To find, among 14 crystals that contain silicon, the one with a mean nearest-neighbour distance of 1.88 Å, within 0.03 Å, I calculated the candidates one by one using PET-MAD-S 1.6 in UPET 0.3.1.

The mean atomic mass, which did not need calculating, is given for each candidate in the table below.

<table>
<tr><th>candidate</th><th>structure</th><th>mean atomic mass (u)</th></tr>
<tr><td>Si2Ge</td><td>C2/m</td><td>42.93</td></tr>
<tr><td>Na2SrSiS4</td><td>P-42c</td><td>36.24</td></tr>
<tr><td>VSiC2</td><td>P3m1</td><td>25.76</td></tr>
<tr><td>BaAlSi</td><td>P-6m2</td><td>64.13</td></tr>
<tr><td>TaWMo2Si4Ge4</td><td>Imm2</td><td>79.96</td></tr>
<tr><td>MoSi2</td><td>fluorite</td><td>50.71</td></tr>
<tr><td>SiGe5P8</td><td>Pm</td><td>45.64</td></tr>
<tr><td>Pd8Si7Ge</td><td>Pm</td><td>70.04</td></tr>
<tr><td>Si2Ge3Sn</td><td>I-4m2</td><td>65.46</td></tr>
<tr><td>SiGe4Sn</td><td>P3m1</td><td>72.89</td></tr>
<tr><td>Ir2SiGe</td><td>P2_1</td><td>121.29</td></tr>
<tr><td>Si4GeSnPbC5</td><td>Pm</td><td>47.58</td></tr>
<tr><td>Cs2SiS4</td><td>C2/m</td><td>60.31</td></tr>
<tr><td>SiC</td><td>wurtzite</td><td>20.05</td></tr>
</table>

For crystals that contain silicon, earlier results show the mean atomic mass and mean nearest-neighbour distance mostly rise together: where the mean atomic mass is higher, the mean nearest-neighbour distance is mostly larger as well. That guided the choice.

To begin with I took MoSi2, which gave 2.54 Å. That is too high, so next I took a crystal with a lower mean atomic mass: SiC, whose mean atomic mass is 20.05 u. It gave 1.89 Å. This time the result was 1.89 Å for SiC, close enough to 1.88 Å, and two runs had been enough.